# Tuning the ionisation energy of BN (zinc blende) by thickness of a film with (110) faces

For BN (zinc blende), which thickness of a film with (110) faces gives an ionisation energy of 6.73 eV, within 0.01 eV? Each run is a PBEsol calculation in VASP. Runs can be made only at 3.8, 7.6, 11.5 and 15.3 Å. Settings in between cannot be run.

A first calculation at 11.5 Å yields 6.71 eV. This is too low. One run does not show the direction. A second run at 7.6 Å gives 6.62 eV. Reverse the direction. The run at 15.3 Å gives 6.73 eV. The tolerance is met. The search stops here.